For GaIn4As5 (Imm2), the formation energy is to be brought to −0.396 eV/atom within 0.008 eV/atom by choosing the share of As replaced by Sb. Runs use r2SCAN in VASP 6.6.1. The choice is restricted to 0, 40, 60, 80 and 100 %.

Starting at 40 %, the value comes out at −0.306 eV/atom. The value is above the target. With only one run the direction is unclear, so 60 % is tried next, giving −0.274 eV/atom. The step took the value further off. On the other side, at 0 %, the result is −0.395 eV/atom. The result is within the tolerance. The search is complete after three runs.